Question: what strain along [1-100] under uniaxial stress gives Ru11Mo (R32) a transverse strain of -0.11 %, within 0.02 %? Runs at several settings with PBE in Quantum ESPRESSO answer it. The calculations are limited to -1, -0.5, +0.5 and +1 %, and no other settings are possible.

At -0.5 % the result is 0.12 %.

Current value: too high. Because a crystal that is stretched in one direction usually shrinks across it, the search moves toward +0.5 %. Result: -0.12 %.

This is within the tolerance, so the search stops here.

For exactly -0.11 %, interpolation between the runs suggests a setting of about +0.458 %.